There are 12 candidates, all of them crystals of two elements. We want one with a density of 15.906 g/cm³, accurate to 0.300 g/cm³. The calculations use MACE-MPA-0, run in MACE. The table below gives the known mean atomic mass of every candidate.

| candidate | structure | mean atomic mass (u) |
|---|---|---|
| Al2Ir | P-62m | 82.06 |
| NbMo | Cmme | 94.43 |
| V3Cr | Fm-3m | 51.21 |
| Ti2Ru | antifluorite | 65.60 |
| TaHg3 | Cu3Au type | 195.68 |
| Si7Sn | P2_1/m | 39.41 |
| AsO2 | P4_2/mnm | 35.64 |
| HgSe | zinc blende | 139.78 |
| Mg7Ta | Fm-3m | 43.89 |
| PdPb2 | I4/mcm | 173.61 |
| Si3Ge2 | Imm2 | 45.90 |
| LuHf | WC type | 176.73 |

Among crystals of two elements, a higher mean atomic mass mostly goes with a higher density. This is known from earlier results. It helps us choose the next candidate.

We start with AsO2. The calculation gives 5.251 g/cm³. The last result lies below the target. We pick TaHg3, since its mean atomic mass of 195.68 u is higher. Its result is 16.061 g/cm³. That is close enough to 15.906 g/cm³. This crystal is our answer.